**Selection of a crystal from crystals that contain silicon for a set effective hole mass**

Among 10 crystals that contain silicon, a crystal with an effective hole mass of 0.58 mₑ, to within 0.05 mₑ, was sought. Candidates were calculated one after another with LDA, using SIESTA 5.4.2.

The following table records the band gap of the candidates, taken from calculations made earlier.

```
candidate	structure	band gap (eV)
TiSi3C4	P3m1	1.05
ZrSi3C4	P3m1	0.48
ZrSiC2	Cm	0.30
HfSiGe2O8	Pmmm	1.53
Li2Be2SiS	P4mm	0.52
SiSe2O6	P2_1/c	4.11
SiC	wurtzite	2.14
HfSi2C3	P6_3mc	0.86
SnSiO4	Cmmm	1.96
NaLiSi2Ge2N6	Cm	3.75
```

In earlier results for crystals that contain silicon, crystals whose band gap was larger mostly also had a larger effective hole mass. Candidates were chosen with this in mind.

The first calculation, for ZrSi3C4, yielded 0.20 mₑ. The value lay below the target, so the search moved to a larger band gap. For TiSi3C4, with 1.05 eV, the calculation gave 0.59 mₑ. This crystal matched the target of 0.58 mₑ, and the search ended after two runs.